A target lattice parameter c among crystals of space group Ccce

There are 12 crystals of space group Ccce to choose from, and the target is a lattice parameter c of 5.6744 Å, within 0.0400 Å. Each candidate gets its own PBEsol calculation in GPAW 26.7.0.

The table below lists the mean atomic mass of each candidate, known beforehand.

| candidate | mean atomic mass (u) |
|---|---|
| PtGe4 | 97 |
| PtPb4 | 205 |
| Al4Cu | 34 |
| AuSn4 | 134 |
| ZnGa4 | 69 |
| Al4Co | 33 |
| PdSn4 | 116 |
| Al4Pt | 61 |
| Ga4Au | 95 |
| PtSi4 | 61 |
| Cd4Pt | 129 |
| PtSn4 | 134 |

Among crystals of space group Ccce, a higher mean atomic mass has mostly gone together with a larger lattice parameter c in earlier results, and that pattern guides the search.

The first candidate is PtGe4, and its lattice parameter c comes out as 5.8684 Å.

Too high, then. Next is ZnGa4, whose mean atomic mass of 69 u is lower, and it yields 5.5256 Å.

Joining the last two results with a straight line points to a mean atomic mass of roughly 81 u. That makes Ga4Au, with 95 u, the next choice. It returns 5.6742 Å.

This is the crystal the search was looking for, found after three runs.